The aim is to find, among 10 crystals that contain selenium, one with a band gap of 2.6 eV within 0.1 eV. Candidates are calculated one after the other with G0W0@r2SCAN in VASP 6.6.1. The structures used here had been relaxed with r2SCAN in a previous step. For all candidates, the mean atomic mass is known in advance:

```
candidate            mean atomic mass (u)
Cd2PbSe3 (P3m1)                    111.49
Ag2Se (Cmcm)                        98.24
CaMg3Se4 (Cm)                       53.61
AlCu2BSe4 (I-4)                     60.10
Zn2AlAgSe2S2 (Fmm2)                 60.96
Cu2HgSiSe2S2 (Fmm2)                 72.23
BeCu2GeTe3Se (P1)                   83.81
LiGaSe2 (I-42d)                     58.65
Mg2SeS (I-42d)                      39.91
Cu2HgSiSeS3 (Cm)                    66.36
```

For crystals that contain selenium, earlier results indicate that the band gap is mostly smaller where the mean atomic mass is higher. The choice of candidates follows this.

The search begins with CaMg3Se4. Its band gap is 4.3 eV. The value is too high, so we turn to Cu2HgSiSe2S2, whose mean atomic mass is higher at 72.23 u. Its result is 0.8 eV. A linear estimate from the last two results places the target near a mean atomic mass of 62.65 u. The closest remaining candidate is Zn2AlAgSe2S2, at 60.96 u, with 2.8 eV. Being above the target, this calls for a higher mean atomic mass. Cu2HgSiSeS3, at 66.36 u, gives 0.9 eV. For the target of 2.6 eV, the computed values and the search rule place the required mean atomic mass between 60.96 u and 66.36 u. No remaining candidate has mean atomic mass in this range, so the search was stopped after four runs. The nearest value obtained was 2.8 eV, for Zn2AlAgSe2S2.